Using the pressure to reach a given mean nearest-neighbour distance for PbBi5 (P-62m)

The task is to find the pressure at which PbBi5 (P-62m) has a mean nearest-neighbour distance of 3.44 Å, within 0.01 Å. The calculations are carried out with PBEsol in VASP 6.6.1. The runs are restricted to 0, 1.5, 3, 4.5 and 6 GPa, and no other settings can be used.

At 0 GPa, the first calculation gives 3.46 Å. The value so far is too high. Since pressure usually brings the atoms closer together, the next setting should be 3 GPa, which gives 3.41 Å. A linear estimate from the last two runs puts the target at about 1.2 GPa. The nearest setting we can use is 1.5 GPa, giving 3.43 Å. This is within the tolerance, so the search stops here.